# Finding the biaxial strain in the (001) plane that gives Zr5CN4 (C2/m) a chosen density

Our task is to find the biaxial strain in the (001) plane at which Zr5CN4 (C2/m) has a density of 6.75 g/cm³, within 0.01 g/cm³. Calculations with MACE-MPA-0, run in MACE 0.3.16, will answer it. Only the settings 0, +1, +2 and +3 % are open to calculation, and no values in between can be tried.

Starting at 0 %, we find 7.04 g/cm³. So far the value is too high. Physics gives a clear hint here: stretching a crystal usually lowers its density. Following that hint, we move to +1 % and obtain 6.94 g/cm³. The last two points, joined by a straight line, reach the target at about +2.9 %. At +3 %, the nearest setting, the result is 6.75 g/cm³. This result lies within the tolerance, which completes the search.